A crystal with a chosen ionisation energy among films that contain strontium

The question is which of 10 films that contain strontium reaches an ionisation energy of 7.53 eV, within 0.09 eV. Each candidate is calculated in turn, with PBEsol in the unnamed code. For each candidate, earlier calculations provide the band gap. These values are listed below.

| candidate | crystal structure | film | band gap (eV) |
|---|---|---|---|
| SrCaZn4P4(010) | C2/m | 8.0 Å | 1.246 |
| SrAlGaSe4(101) | P4/nbm | 4.8 Å | 2.287 |
| SrBiClO2(100) | Cmcm | 5.7 Å | 2.300 |
| Sr2MgSb2(100) | Cmc2_1 | 7.1 Å | 0.275 |
| BaSrBiCl(110) | P4/mmm | 6.6 Å | 0.626 |
| Sr5TeSe4(001) | I4/m | 6.3 Å | 2.263 |
| Sr2ZnBiP(010) | P2_1/m | 8.9 Å | 0.745 |
| Rb3Sr3Se2C3O7F3(11-20) | – | 8 Å, Se at the surface | 2.773 |
| Sr2MgB2S6(100) | C2/m | 4.8 Å | 1.950 |
| SrTa2O6(11-20) | P-31m | 7.9 Å | 4.243 |

Earlier results for films that contain strontium show a trend. Those with a larger band gap mostly have a higher ionisation energy. This guides the choice of candidates.

The first candidate, SrCaZn4P4(010), gives 4.06 eV.

Too low. So the next candidate has a larger band gap. This is SrTa2O6(11-20), at 4.243 eV. Result: 7.56 eV.

The result is within the tolerance. This crystal is the answer. The search took two runs.